I searched 12 crystals of space group C2/m that contain nitrogen for a Young's modulus of 216.93 GPa, allowing 5.00 GPa. The calculations were made with MACE-MPA-0 in MACE, one candidate after another.

As a starting point, here are the formation energies of the candidates from earlier calculations.

| candidate | formation energy (eV/atom) |
|---|---|
| ScGaIn4N6 | −0.1226 |
| ZrHfTi4N6 | −1.7414 |
| Y3Sc2InN6 | −1.4237 |
| ZrTa5N6 | −1.0798 |
| Ta5Cr2WN8 | −0.7712 |
| Y3Sc2GaN6 | −1.4110 |
| Zr2Hf3TiN6 | −1.7711 |
| ZrV2N3 | −1.2363 |
| Y3Sc2AlN6 | −1.5597 |
| Hf3CrN4 | −1.4356 |
| Ti4CrMoN6 | −1.3039 |
| Ge2N2O | −0.5055 |

The search was guided by a trend seen in earlier results for crystals of space group C2/m that contain nitrogen, namely that a higher formation energy mostly comes with a lower Young's modulus.

I began with Y3Sc2GaN6, whose Young's modulus came out as 238.20 GPa.

This value is too high. A higher formation energy was called for, so I chose ZrV2N3, at −1.2363 eV/atom, which gave 226.48 GPa.

A straight line through the last two results puts the target at a formation energy of about −1.0939 eV/atom. Of the candidates left, ZrTa5N6 comes nearest, at −1.0798 eV/atom, and it gave 219.99 GPa.

The search can stop here, as this crystal matches the target value, 216.93 GPa.